Selecting from crystals with the cubic perovskite structure by band gap

Which of 13 crystals with the cubic perovskite structure has a band gap of 10.15 eV, within 0.40 eV? The search answers this by calculating one candidate at a time with G0W0@PBE in VASP. A prior relaxation with PBEsol provided the structures for these calculations.

The table below lists the known mean atomic mass of each candidate.

```
candidate  mean atomic mass (u)
RbCdBr3                      88
LiMgF3                       18
MgHfO3                       50
RbSnI3                      117
SrHfS3                       72
CaLiF3                       21
LiCdF3                       35
LaGaO3                       51
RbMgH3                       23
LaScO3                       46
CsPbF3                       79
CsSnI3                      126
TlPbI3                      158
```

The choice of candidates is guided by earlier results. For crystals with the cubic perovskite structure, those with a higher mean atomic mass mostly have a smaller band gap.

The search starts with MgHfO3. The result is 1.76 eV. The target is higher than this. A lower mean atomic mass is needed. LiMgF3, with 18 u, yields 9.95 eV. The tolerance is met. The search ends after two runs.